Screening crystals of three elements for a target maximum zone-centre phonon frequency without LO shift

This page tracks a search through 11 crystals of three elements for a maximum zone-centre phonon frequency without LO shift of 772 cm⁻¹ within 20 cm⁻¹, with each candidate calculated separately in the unnamed plane-wave code at the HSE06 level. From previous calculations we already know the volume per atom of each candidate. These values are listed here.

```
candidate,volume per atom (Å³)
GePbP2 (I-42d),23.800
NbBiO4 (P2/c),13.153
LiGaS2 (I-42d),20.032
LiNbO2 (P6_3/mmc),9.423
MgHgTe2 (I-42d),34.522
SrRhGe3 (I4mm),20.008
Sr2MnO3 (Immm),14.711
Sr2SiO4 (I4/mmm),11.943
TiVC2 (R-3m),9.262
ScZrN2 (R-3m),11.569
NbMoSi4 (C2/m),13.862
```

Earlier results for crystals of three elements show that those with a larger volume per atom mostly have a lower maximum zone-centre phonon frequency without LO shift, and this guides which candidate to try next. For Sr2SiO4, the first candidate, the calculation yields 627 cm⁻¹. Below target. The next choice is TiVC2, with a smaller volume per atom of 9.262 Å³. Its result is 775 cm⁻¹. This is the crystal we were looking for, so the search ends here, after two runs.